Screening of crystals that contain lead by maximum zone-centre phonon frequency without LO shift

The question addressed was which of 11 crystals that contain lead would have a maximum zone-centre phonon frequency without LO shift of 496 cm⁻¹ with a tolerance of 20 cm⁻¹. Calculations with PBE in Quantum ESPRESSO 7.5 were performed on one candidate at a time.

The following table records the bulk modulus of the candidates, taken from calculations made earlier.

```
candidate         structure  bulk modulus (GPa)
Si9Pb                   I-4                77.6
Cs2PbF6               Fm-3m                10.9
LaPb3            Cu3Au type                47.6
Ge2PbSe3              P-3m1                51.9
CsPbCl3    cubic perovskite                21.9
ZrTiPb2O6            P4/mmm               164.8
BaPbO2               P4/mmm                77.5
SrHf2PbO6            P4/mmm               161.5
CsPbI3     cubic perovskite                14.9
CsPbBrCl2            P4/mmm                20.8
Ba2SrPbO             P4/mmm                36.7
```

The choice of candidates was guided by earlier results for crystals that contain lead, in which the maximum zone-centre phonon frequency without LO shift was mostly higher where the bulk modulus was higher. LaPb3 was calculated first, and its maximum zone-centre phonon frequency without LO shift was found to be 111 cm⁻¹. As the value fell short of the target, the next candidate was SrHf2PbO6, whose bulk modulus was higher at 161.5 GPa. The result was 754 cm⁻¹. To lower the result, a candidate with a lower bulk modulus was selected, namely BaPbO2 (77.5 GPa). It gave 264 cm⁻¹. To raise the result, a candidate with a higher bulk modulus was selected, namely Si9Pb (77.6 GPa). It gave 487 cm⁻¹. This result identified the crystal that had been sought, after four runs.